# Pressure required for a given minimum optical phonon frequency of CeRu4P12 (Im-3)

For CeRu4P12 (Im-3), the pressure is varied until the calculated minimum optical phonon frequency equals 91.05 cm⁻¹ within 0.50 cm⁻¹. All runs use r2SCAN in the unnamed code. Calculations are available only at the following settings: 0, 2, 4, 6 and 8 GPa.

The first run, at 0 GPa, gives 83.85 cm⁻¹. With the first run at the limit of the range giving too low a value, the remaining settings all lie on one side of it. Of these, 4 GPa is taken next. The result is 89.48 cm⁻¹. From a straight line through the previous two points, the target should be reached at roughly 5.1 GPa. The next run, at 6 GPa, gives 92.10 cm⁻¹. No setting is found. The target of 91.05 cm⁻¹ falls between the results of 4 GPa and 6 GPa, which are adjacent settings, and neither is within the tolerance. The result for 6 GPa, 92.10 cm⁻¹, is the closer of the two. Linear interpolation gives about 5.2 GPa as the setting that would meet the target.